## The static permittivity of SrMg2N2 (P-3m1) as a function of the biaxial strain in the (0001) plane

In this section I look for the biaxial strain in the (0001) plane that brings the static permittivity of SrMg2N2 (P-3m1) to 18.86, within 0.08, with calculations done in VASP at the PBE level. Only the settings -3.6, -2.4, -1.2 and 0 % were available for the runs.

Starting at 0 %, the calculation returns 18.55.

A value below the target was obtained in the first run, which used a setting at one end of the range. The search is therefore continued on the one remaining side, with -1.2 %. The result is 18.88. As this falls within the allowed deviation from 18.86, the search stopped here, having taken two runs in total.